Target: volume per atom of W3MoTe2S6 (Pm) at 19.74 Å³ ± 0.03 Å³. Variable: biaxial strain in the (001) plane. Method PBE+D3(BJ), program VASP 6.6.1. Runs are available only at -0.75, 0, +0.75 and +1.5 %.

Run 1, at 0 %: 19.28 Å³. Value so far is too low. Since stretching a crystal usually gives it more volume, the next setting is +1.5 %, which gives 19.74 Å³. The result is close enough to 19.74 Å³. Search ends.